# Strain normal to the plane of WN (P6_3/mmc) as a function of biaxial strain in the (0001) plane

The question addressed here is at which biaxial strain in the (0001) plane the strain normal to the plane of WN (P6_3/mmc) comes to 0.810 %, allowing a deviation of 0.200 %. Calculations with PBE, run in Quantum ESPRESSO, are used to answer it. Runs can be carried out at -3, -1.5, +1.5 and +3 % and at no other settings.

Starting at +3 %, the value obtained is -1.753 %. The value so far was too low, and since a crystal that is stretched in a plane usually gets thinner across it, the search moved to +1.5 %, which gave -0.862 %.

Drawing a straight line through the two most recent results puts the target at about -1.3 %. The closest setting that can be used is -1.5 %, which gives 0.866 %. As this lies within the tolerance of the target, the search ended at this point.